Finding a target transverse speed of sound among crystals of space group P2_1/m

Among 13 crystals of space group P2_1/m, the question is which has a transverse speed of sound of 3.1 km/s, within 0.1 km/s. To answer it, candidates are calculated in turn with MACE-MPA-0 in MACE. For each candidate, the mean nearest-neighbour distance is already known from previous calculations:

```
candidate  mean nearest-neighbour distance (Å)
Pd2SiGe                                 2.4801
MnZnPd4                                 2.6294
ZrHfPdP                                 2.5757
GeSn2N4                                 1.9321
YCdBrO2                                 2.3270
TiTaSi2                                 2.4708
MnCoB2                                  1.9501
NiPdGe2                                 2.4183
NiCuAgSn                                2.6136
Ni2SiGe                                 2.3126
Pt2SiGe                                 2.4557
Cu2PdSn                                 2.6385
CoNiSiGe                                2.3020
```

Earlier data on crystals of space group P2_1/m show a tendency that helps here. Those with a larger mean nearest-neighbour distance mostly have a lower transverse speed of sound, and the next candidate is chosen accordingly.

1. The first candidate is MnCoB2, with a transverse speed of sound of 4.5 km/s.
2. Because this is too high, we try YCdBrO2, which has a larger mean nearest-neighbour distance (2.3270 Å), and obtain 1.8 km/s.
3. Because this is too low, we try CoNiSiGe, which has a smaller mean nearest-neighbour distance (2.3020 Å), and obtain 3.2 km/s.

This crystal is the one that was looked for, so the search ends here.